This search looked for a crystal among 9 crystals that contain cadmium with a transverse speed of sound of 1.73 km/s, within 0.03 km/s. The transverse speed of sound was computed one candidate at a time, with PBEsol+D3 in SIESTA.

Before the search, the mean nearest-neighbour distance of each candidate was collected from earlier calculations:

```
candidate,structure,mean nearest-neighbour distance (Å)
Cd4TeS3,P3m1,2.524
Cd4TeSe3,P-43m,2.645
CdHgSeS,P3m1,2.525
MgCd3Se2S2,P3m1,2.512
ZnCdTe2,P3m1,2.692
Cd2HgTe2Se,I-4m2,2.724
CdCu2SiSe2S2,Fmm2,2.266
MgCdTe2,R3m,2.782
CaCdF4,Pmmn,2.336
```

Earlier results showed a trend for crystals that contain cadmium: those with a larger mean nearest-neighbour distance mostly had a lower transverse speed of sound. This guided which candidate was tried.

The first candidate was Cd4TeS3, with a calculated transverse speed of sound of 1.54 km/s.

The value was too low. The next candidate therefore had a smaller mean nearest-neighbour distance: MgCd3Se2S2, with 2.512 Å, which gave 1.63 km/s.

Since the result was below the target, I moved to a smaller mean nearest-neighbour distance and took CaCdF4 (2.336 Å). This gave 2.69 km/s.

After three runs, the search ended without a match. Based on the results so far and the rule that guided the search, the wanted crystal should have had a mean nearest-neighbour distance between 2.336 Å and 2.512 Å, but none of the untried candidates fell in that range. The closest result was that of MgCd3Se2S2, at 1.63 km/s.